We want to find, among 12 crystals that contain selenium, one with an effective electron mass of 0.476 mₑ give or take 0.020 mₑ. Each candidate is calculated in turn using the unnamed code with r2SCAN.

Each candidate's band gap is known from previous calculations and is listed below.

| candidate | structure | band gap (eV) |
|---|---|---|
| Mg2Zn2HgSe5 | I-4m2 | 1.41 |
| ZnAlPSe | R3m | 2.49 |
| BaYSe2F | P4/mmm | 1.98 |
| GaCd2AgSe3S | Cm | 1.02 |
| BeCdHgSe3 | P3m1 | 0.65 |
| Zn2CdHg3Se3S3 | P31m | 0.53 |
| Zn3Hg2SeS4 | I-4m2 | 0.71 |
| Cd2SeO | P-4m2 | 0.44 |
| CuAg2Se3C3N3 | Cm | 2.03 |
| ZrHf2SnSe8 | I-42m | 0.76 |
| Bi2SeO6 | Ccce | 2.74 |
| ZnCd2HgSe4 | Cm | 0.66 |

Earlier results for crystals that contain selenium show that those with a larger band gap mostly have a larger effective electron mass. This guides which candidate to try next.

Our first calculation is for ZnCd2HgSe4, with a result of 0.071 mₑ.

That is too low, so we move to a crystal with a larger band gap: ZnAlPSe, at 2.49 eV. It gives 0.359 mₑ.

We need to go up, so we try Bi2SeO6, whose band gap of 2.74 eV is larger. The calculation gives 0.486 mₑ.

The calculation for Bi2SeO6 gives 0.486 mₑ, so the target is met. In all, three runs were needed.